Which of these 11 films that contain mercury has an ionisation energy of 5.768 eV, within 0.020 eV? We calculate the ionisation energy one candidate at a time with LDA in VASP.

Here is the mean nearest-neighbour distance of each candidate, as found in earlier calculations.

```
candidate	crystal structure	film	mean nearest-neighbour distance (Å)
CdHgAsI(11-20)	R3m	4.4 Å	2.59
CdHgTeS(11-20)	P3m1	4.3 Å	2.50
ZnCd2Hg3Te6(010)	Cm	13.5 Å	2.69
HgZnTe2(11-20)	R3m	8.8 Å	2.62
CdHgTeSe(11-20)	P3m1	6.6 Å	2.62
HgCdTe2(11-20)	P3m1	4.5 Å	2.71
Ag2HgSiTe4(100)	I-42m	6.2 Å	2.55
Hg2AsI(11-20)	R3m	4.5 Å	2.58
MgHgS2(11-20)	R3m	8.1 Å	2.40
Hg2TeSe(11-20)	P3m1	6.6 Å	2.63
ZnCdHgS3(010)	Imm2	4.0 Å	2.33
```

In earlier results for films that contain mercury, the ionisation energy was mostly lower where the mean nearest-neighbour distance was larger. This tells us which candidate to try next.

For Hg2AsI(11-20), the first candidate, the ionisation energy is 5.812 eV. Too high, which points to a larger mean nearest-neighbour distance. CdHgAsI(11-20), at 2.59 Å, gives 5.766 eV. That matches the target 5.768 eV within the tolerance, so this is the crystal we wanted.